Goal: find the biaxial strain in the (100) plane at which the mean nearest-neighbour distance of WMo (Cmmm) reaches 2.736 Å, within 0.002 Å. Calculations with PET-OMat-S in UPET 0.3.1 are used to answer this. Runs can be done at -2, -1, 0, +1 and +2 % only.

Starting point 0 % yields 2.747 Å. Result too high at this point. It is known that stretching a crystal usually moves its atoms apart. Following that, -2 % was tried and gave 2.725 Å. From the last two runs, a linear estimate gives roughly -1.0 %. The closest setting that can be run is -1 %, and it yields 2.736 Å. That is within tolerance, so the search stops here.

Runs so far, in chronological order:

```
strain (%),mean nearest-neighbour distance (Å)
0,2.747
-2,2.725
-1,2.736
```